### The Fermi velocity of Ag (fcc) as a function of the pressure

The task is to find the pressure that brings the Fermi velocity of Ag (fcc) to 14.65 ×10⁵ m/s, within 0.03 ×10⁵ m/s. Each run is a calculation with LDA in Elk 10.4.9. A prior relaxation with PBEsol provided the crystal structures. Runs are possible at 0, 5, 10, 15 and 20 GPa, and at no other setting.

The first run, at 5 GPa, gives 14.37 ×10⁵ m/s. The value is too low, but one run gives no direction. A further run at 0 GPa is needed. It yields 14.19 ×10⁵ m/s. A linear estimate from the last two results points to about 12.8 GPa. We take the closest setting, 15 GPa, and obtain 14.65 ×10⁵ m/s. This is within the tolerance. No further run is needed.